Which of 8 crystals of space group Immm has a formation energy of -1.1511 eV/atom, within 0.0200 eV/atom? The formation energy is calculated with PBEsol in the unnamed code, one candidate at a time.

The table lists the volume per atom of each candidate, taken from earlier calculations.

\begin{tabular}{lr}
\hline
candidate & volume per atom (Å³) \\
\hline
TaPd2 & 15.271 \\
Li9Sb2As & 16.102 \\
Pd2Mo & 14.523 \\
NbPd2 & 15.252 \\
Li9SbAs2 & 15.067 \\
TiV3S8 & 17.254 \\
Ti3VS8 & 18.350 \\
TiPd2 & 14.835 \\
\hline
\end{tabular}

Earlier results for crystals of space group Immm show that those with a larger volume per atom mostly have a lower formation energy. This guides the choice.

The calculation for NbPd2, the first candidate, yields -0.4611 eV/atom. Since the value is too high, the search moves to a larger volume per atom. Ti3VS8, with 18.350 Å³, gives -1.1406 eV/atom. The target was -1.1511 eV/atom. This crystal meets it within the tolerance, so the search stops here.